**Selecting from crystals of space group R-3m by mean nearest-neighbour distance**

To find a mean nearest-neighbour distance of 2.82 Å within 0.04 Å among 15 crystals of space group R-3m, candidates are calculated one at a time with PET-MAD-S 1.6 in UPET. The mean atomic mass of each candidate is already known:

```
candidate  mean atomic mass (u)
InPb                     161.01
Ca2PI                     59.51
MgSn3C4N8                 33.78
Na2HCl                    20.61
Ta2GeC                   111.64
InAuO2                    85.95
AuPd                     151.69
MgSnSe2                   75.24
LaPt2Si                  139.29
Ba2AuClO2                 89.85
TiNbC2                    41.20
Hf3TiN4                   79.92
Zr2Nb3N5                  53.12
AgAsSe2                   85.18
GeBi2Te4                 143.00
```

Among crystals of space group R-3m, a higher mean atomic mass has mostly gone with a larger mean nearest-neighbour distance in earlier results. The choice is guided by this.

First, InPb is calculated, giving 3.42 Å. This is too high, so a crystal with a lower mean atomic mass follows: Ta2GeC (111.64 u), which gives 2.33 Å. A straight line through the last two points gives a mean atomic mass of about 133.83 u. We take LaPt2Si, whose mean atomic mass of 139.29 u is nearest among those left, and obtain 2.67 Å. Linearly, the last two results point to a mean atomic mass of about 151.49 u. Among the remaining candidates, AuPd (151.69 u) is closest. It gives 2.82 Å. The search therefore ends here, with this crystal as the one sought.